This section describes a search for the strain along [001] under uniaxial stress that brings the minimum direct gap of Mg3ZnO4 (P4/mmm) to 4.05 eV, within a tolerance of 0.01 eV. All runs used LDA in VASP. Runs could be performed only at -4.5, -3, -1.5 and 0 %.

The search begins at 0 %, with a result of 3.84 eV.

Because the first run was made at an extreme setting and its value came out too low, the search can move in one direction only. With -1.5 %, the result is 3.94 eV.

The linear estimate based on the last two runs is about -3.1 %. At -3 %, the nearest setting available, the result is 4.04 eV.

With this, the target of 4.05 eV is met within the tolerance, and the search is finished after three runs.